# Which of the crystals of space group Fmmm that contain boron has the wanted density

The question is which of 10 crystals of space group Fmmm that contain boron has a density of 6.1 g/cm³, within 0.1 g/cm³. The density is calculated with PET-OMat-S in UPET, one candidate at a time. The following table lists the candidates with the mean atomic mass of each, taken as known.

| candidate | mean atomic mass (u) |
|---|---|
| FeWB | 83.5 |
| CrFeB | 39.6 |
| MnCoB | 41.6 |
| FeMoB | 54.2 |
| TiMnB | 37.9 |
| MgAl3B8 | 16.0 |
| CoNiB | 42.8 |
| La3Ru8B6 | 75.9 |
| VMnB | 38.9 |
| FeNiB | 41.8 |

Within crystals of space group Fmmm that contain boron, previous results suggest that a higher mean atomic mass usually comes with a higher density, so the mean atomic mass serves as a guide.

1. The search opens with CrFeB, for which the result is 7.2 g/cm³.
2. Since the result lies above the target, the next candidate should have a lower mean atomic mass. The crystal TiMnB, with 37.9 u, gives 6.1 g/cm³.

This result lies within the tolerance, and the crystal is the one sought.